One candidate at a time, GLLB-SC calculations in GPAW 26.7.0 give the band gap of 14 crystals of four elements, until one reaches 2.0 eV within 0.2 eV. The crystal structures were relaxed beforehand with PBEsol. Known values of the mean atomic mass for the candidates:

| candidate | structure | mean atomic mass (u) |
|---|---|---|
| Al2SiGeO7 | Cm | 24.24 |
| ZrTiPb2O6 | R3m | 64.95 |
| SrCaZnN2 | Cmcm | 44.22 |
| Mg2Zn3PbTe6 | P3m1 | 101.46 |
| Ti4PdPt3Sn4 | P-43m | 113.16 |
| Mg2Cd2Te3Se | Fmm2 | 91.90 |
| Cs2InAgCl6 | Fm-3m | 70.12 |
| TlPbBrCl2 | Pmma | 112.48 |
| BaSrZr2O6 | Pmm2 | 50.34 |
| Cs2InAgF6 | Fm-3m | 60.25 |
| ScTlMo2O8 | P-3m1 | 47.44 |
| SiGe2Sn3N8 | Pm | 45.82 |
| Na2CdSnSe4 | C2/m | 74.12 |
| BaSrZr2O6 | Fm-3m | 50.34 |

The choice is guided by earlier results for crystals of four elements: where the mean atomic mass is higher, the band gap is mostly smaller. We start with Al2SiGeO7, which gives 6.6 eV. Too high, so we move to a higher mean atomic mass: Mg2Cd2Te3Se, with 91.90 u, gives 2.6 eV. By a straight line through the two latest results, the target lies near a mean atomic mass of 102.05 u. Mg2Zn3PbTe6, at 101.46 u, is nearest and gives 2.1 eV. The result meets the target of 2.0 eV within tolerance, and the search ends with this crystal after three runs.